Among 16 films with (11-20) faces, we look for one with an ionisation energy of 6.019 eV, to within 0.100 eV. Candidates are calculated one after another with PBE+D3(BJ) in SIESTA.

Before the search, the band gap of each candidate is known from previous calculations, as listed below.

```
candidate          crystal structure                    film  band gap (eV)
HgCdTe2(11-20)                   R3m                   4.6 Å            1.9
Al2PN(11-20)                     R3m                   6.9 Å            1.4
AlGaSbAs(11-20)                 P3m1                   4.2 Å            1.6
CdHgS2(11-20)                   P3m1                   6.3 Å            1.8
CdZnS2(11-20)                      –   8 Å, S at the surface            2.4
GaInSb2(11-20)                  P3m1                   8.9 Å            1.0
RbLaCl4(11-20)                  R-3m                   7.6 Å            3.8
CsRbH2(11-20)                   R-3m                   6.6 Å            1.9
ZnCdTe2(11-20)                   R3m                   6.8 Å            1.8
In2AsP(11-20)                    R3m                   6.4 Å            0.6
AlInBiSb(11-20)                  R3m                   4.6 Å            1.0
KCaCO3F(11-20)                 P-6m2                  12.7 Å            4.4
MgSnN2(11-20)                    R3m                   6.8 Å            0.4
Zn2Cd2TeS3(11-20)                  –  8 Å, Te at the surface            2.4
Ba2SO(11-20)                    R-3m                   6.2 Å            1.5
LuCuIN(11-20)                   P3m1                   7.4 Å            1.3
```

The choice of candidate rests on a trend from earlier results for films with (11-20) faces. Those with a larger band gap mostly show a higher ionisation energy.

Starting with HgCdTe2(11-20), the ionisation energy comes out as 5.118 eV.

Too low, so we move to a larger band gap. For CdZnS2(11-20), with 2.4 eV, the result is 6.072 eV.

That meets the tolerance. The search ends here after two runs.